Calculations with PBE0 in VASP determine the minimum direct gap of 9 crystals that contain selenium, one at a time, until one comes to 1.761 eV, within 0.080 eV. The crystal structures were relaxed beforehand with r2SCAN. The table lists the known mean atomic mass of every candidate.

```
candidate  structure  mean atomic mass (u)
Ca2TeSe        P-6m2                    72
Mg2TeSe         P3m1                    64
Hg4Te2SeS       P3m1                   146
BaSe3           Cmcm                    94
LiAlSe2          R3m                    48
LuVSe4      I4_1/amd                    90
InCuSe2        I-42d                    84
Cd4Te3Se       P-43m                   114
Na3VSe4        I-43m                    54
```

Earlier data on crystals that contain selenium show that the minimum direct gap is mostly smaller where the mean atomic mass is higher. This holds for crystals that contain selenium and directs the search. First, Hg4Te2SeS is calculated: 0.423 eV. Since the value is below the target, BaSe3 is chosen for its lower mean atomic mass of 94 u. Its result is 1.754 eV. This crystal meets the target of 1.761 eV, so the search stops here.